### Finding the share of Si replaced by Ge that gives Ti3NiSi4 (Pm) a prescribed lattice parameter c

The lattice parameter c of Ti3NiSi4 (Pm) is to be brought to 5.946 Å, with a tolerance of 0.009 Å, by varying the share of Si replaced by Ge. All values are obtained from PET-OMAD-S calculations in UPET. Calculations can be carried out at the following settings only: 0, 6.25, 12.5 and 25 %.

A starting value of 5.992 Å is obtained at 0 %. The value from the first run, made at a limiting setting, is too high. The search is thus confined to one side, and 12.5 % is tried next, giving 5.921 Å.

A straight line through the last two runs reaches the target at about 8.1 %. The nearest available setting is 6.25 %, which gives 5.945 Å. Since this lies within the tolerance, no further run is needed.

A summary of all runs is given in the following table, arranged in the order in which they were made.

```
share replaced (%),c (Å)
0,5.992
12.5,5.921
6.25,5.945
```